The target is a density of 8.297 g/cm³ for Ni3PtSi3Ge (Pm), within 0.010 g/cm³. The corresponding biaxial strain in the (001) plane is located by a sequence of MACE-MPA-0 calculations in MACE. Runs can be performed at -1, 0, +1 and +2 % and at no other settings.

The first run, at 0 %, gives 8.228 g/cm³. The current value is too low. It is known that stretching a crystal usually lowers its density. The search therefore moves to -1 %, which yields 8.296 g/cm³. The target, 8.297 g/cm³, is thus reached within the tolerance after two runs.